The biaxial strain in the (0001) plane is varied for AlGa2N3 (P3m1). The aim is a volume per atom of 11.5 Å³, with a tolerance of 0.1 Å³. VASP 6.6.1 computes each run with PBEsol. We can run the calculation at -1, 0, +1 and +2 %, and at no other setting.

First run: at 0 %, the value is 11.1 Å³. The value so far is too low. We know that stretching a crystal usually gives it more volume. The next setting is therefore +2 %. It gives 11.4 Å³. This is close enough. The search is complete after two runs.